### Looking for the right electron affinity among films that contain tellurium

Here we search for an electron affinity of 3.79 eV, within 0.03 eV, among 12 films that contain tellurium. Candidates are calculated one at a time with LDA in SIESTA. All calculations start from structures relaxed beforehand with PBE.

The following table shows the band gap for all candidates, known from earlier calculations.

```
candidate            crystal structure    film  band gap (eV)
HgTe(10-10)                     P3_221  11.0 Å          1.017
Zn5TeSe4(100)                    I-4m2   6.2 Å          1.698
SnPbTeSe(11-20)                    R3m   6.7 Å          0.513
MgCdTe2(11-20)                    P3m1   9.3 Å          2.009
ZnHg2Te2Se(100)                  I-4m2   4.5 Å          1.436
InAuTe2(11-20)                    P3m1   4.6 Å          1.492
Zn2Hg3Te3Se2(11-20)                R3m   4.5 Å          1.865
Pb6Te2SeS3(110)                   P2/m  11.5 Å          0.449
Mg4Te3Se(010)                       Cm   4.5 Å          2.977
ZnTe(11-20)                   wurtzite   8.7 Å          2.104
AuGe2SbTe5(11-20)                 P3m1   4.2 Å          0.264
Cd2HgTe2Se(010)                   Imm2   6.9 Å          1.162
```

Among films that contain tellurium, earlier results show the electron affinity mostly falling as the band gap rises: a larger band gap usually means a smaller electron affinity. This guides the search.

Our first run is for AuGe2SbTe5(11-20), which gives 4.25 eV. That is too high, so the next candidate should have a larger band gap: Cd2HgTe2Se(010), with 1.162 eV. It gives 4.20 eV. Too high. Next is MgCdTe2(11-20), whose band gap is larger, at 2.009 eV. Its result is 3.78 eV. This is within the tolerance, so this crystal is the one we were looking for.